**Dependence of the band gap of Ge4TeSe2S (Pm) on the biaxial strain in the (001) plane**

The question here is which biaxial strain in the (001) plane gives Ge4TeSe2S (Pm) a band gap of 0.32 eV, within 0.02 eV. It is answered by a series of rev-vdW-DF2 calculations in VASP 6.6.1. Calculations are available only at the settings -1, 0, +1 and +2 %.

The search begins at 0 %, where the result is 0.54 eV. The value is above the target, and one result alone does not indicate the direction to go. A second run at +2 % gives 0.76 eV. The change went the wrong way. A calculation on the other side, at -1 %, yields 0.33 eV. This is close enough to the target of 0.32 eV, and the search stops.